The target is a mean nearest-neighbour distance of 2.437 Å, with a tolerance of 0.040 Å, among 12 crystals of space group Pm. Each candidate is calculated in turn with PET-OMat-S+D3(BJ) in UPET.

Below, each candidate is shown with its mean atomic mass, which is available in advance.

```
candidate      mean atomic mass (u)
TaInSe2S2                     86.31
Al4GaIn3As2P6                 53.61
Si2Ge3SnN8                    36.06
Al3Ga2InP6                    43.42
GaInSe2                       85.62
AlIn3As4                      83.89
GaSb3Te4Se2                  110.33
CsSrI2Cl                     101.96
Mg3HgSe4                      73.67
HfSi2N4                       41.53
Bi2SbAsS4I4                  104.21
K2Ag4IBrCl4                   71.52
```

Within crystals of space group Pm, earlier results point to a larger mean nearest-neighbour distance for those with a higher mean atomic mass, in most cases. This serves as a guide in the search.

The first candidate is TaInSe2S2, and its mean nearest-neighbour distance comes out as 2.523 Å.

With the result too high, AlIn3As4 follows, having a lower mean atomic mass of 83.89 u. It gives 2.550 Å.

This does not fit the rule of thumb: the result for AlIn3As4 is further from the target, showing that mean atomic mass alone does not settle it. The search continues. Since the value is above the target, a candidate with a lower mean atomic mass is chosen: K2Ag4IBrCl4, at 71.52 u. Its result is 2.706 Å.

Contrary to the rule of thumb, K2Ag4IBrCl4 took the value further from the target. Clearly mean atomic mass does not decide everything, and the search continues. With the result too high, Al3Ga2InP6 follows, having a lower mean atomic mass of 43.42 u. It gives 2.370 Å.

Following a straight line through the previous two results, a mean atomic mass of about 49.02 u should hit the target. The candidate nearest to that is Al4GaIn3As2P6 (53.61 u), giving 2.418 Å.

Here the search is complete. This is the crystal that matches 2.437 Å.